We calculate the volume per atom of 10 crystals of four elements with PBEsol in VASP 6.6.1, one candidate at a time, until one comes within 0.5 Å³ of 11.1 Å³.

To guide the choice, here is the known mean atomic mass of each candidate.

| candidate | structure | mean atomic mass (u) |
|---|---|---|
| Ba2SrPb3O9 | Cmmm | 75.19 |
| La2TiCoO6 | P4/mmm | 48.06 |
| AlGa3Sb2P2 | Pmm2 | 67.70 |
| ErYNi2Sb2 | P-4m2 | 102.85 |
| TaSi2Ge2C | Imm2 | 65.73 |
| Mg2ZnCdTe4 | P-42m | 92.10 |
| ZrTi2WGe4 | I-4m2 | 82.66 |
| SrGe2PbO6 | R-3m | 53.61 |
| La2TiMnS6 | Fm-3m | 57.30 |
| Nb4Al2CN | P-3m1 | 56.45 |

In earlier results for crystals of four elements, the volume per atom was mostly larger where the mean atomic mass was higher. We use that to pick the next candidate.

1. We start with Nb4Al2CN, which gives 14.1 Å³.
2. Above target. Going to a lower mean atomic mass, we calculate La2TiCoO6 (48.06 u) and get 11.4 Å³.

Since the value is within the tolerance, this is the crystal the search was meant to find.